Target: a band gap of 7.031 eV for Li2Si2O5 (Ccc2), within 0.007 eV. Variable: biaxial strain in the (001) plane. Method: HSE06@PBE in GPAW. Structures: relaxed first with PBEsol, a separate method. Runs can be made only at 0, +1, +2 and +3 %. Settings in between cannot be run.

The search begins at +3 %, with a result of 6.932 eV. The first run used a setting at one end of the range. Its result was too low. Only settings on one side remain. The next run uses +1 % and gives 7.035 eV. The target was 7.031 eV. This result is within the tolerance, so the search ends.